Searching films that contain gallium for a chosen ionisation energy

Candidates are calculated one after another until one has an ionisation energy of 4.99 eV, within 0.03 eV. The pool holds 9 films that contain gallium. The method is PBE in SIESTA. The structures used here come from an earlier relaxation with PBEsol.

The band gap of every candidate is known from earlier calculations. It is listed below.

| candidate | crystal structure | film | band gap (eV) |
|---|---|---|---|
| GaIn2Sb3(11-20) | P3m1 | 6.8 Å | 0.152 |
| GaInAs2(11-20) | R3m | 4.2 Å | 1.723 |
| Al2GaP2N(11-20) | P3m1 | 7.3 Å | 1.456 |
| Al2GaAsP2(11-20) | P3m1 | 5.9 Å | 0.356 |
| Ga3Sb2As(11-20) | P3m1 | 8.5 Å | 0.792 |
| Ga2SbP(11-20) | P3m1 | 4.1 Å | 1.556 |
| Al4GaAs5(100) | Imm2 | 8.0 Å | 1.176 |
| Al4GaSb4P(11-20) | R3m | 8.5 Å | 0.766 |
| GaIn4Sb3As2(11-20) | R3m | 6.7 Å | 0.277 |

The choice of candidate follows a rule for films that contain gallium. In earlier results, a larger band gap mostly came with a higher ionisation energy.

The search starts with Al2GaAsP2(11-20). The result is 5.30 eV.

This is above the target. The next candidate should have a smaller band gap. The choice is GaIn2Sb3(11-20) (0.152 eV), which gives 4.47 eV.

The last two results, joined by a straight line, suggest a band gap of about 0.280 eV. Among those left, GaIn4Sb3As2(11-20) (0.277 eV) is closest, and it gives 4.60 eV.

No match was found. For the wanted crystal, the band gap should lie between 0.277 eV and 0.356 eV. This follows from the results so far and from the rule that guided the search. No candidate left untried falls between these values. The result nearest to this range was that of Al2GaAsP2(11-20), at 5.30 eV.